This entry looks for the strain along [001] under uniaxial stress at which MgCu4Sn (F-43m) has a mean nearest-neighbour distance of 2.597 Å, within 0.001 Å. The runs use r2SCAN in VASP. No setting other than -2.25, -1.5, -0.75 and 0 % is open for a run.

The search starts at 0 %. The result there is 2.607 Å. The value so far is too high. It is known that stretching a crystal usually moves its atoms apart. The next setting is therefore -0.75 %. It gives 2.598 Å. This lies close enough to the target of 2.597 Å. The search stops after two runs.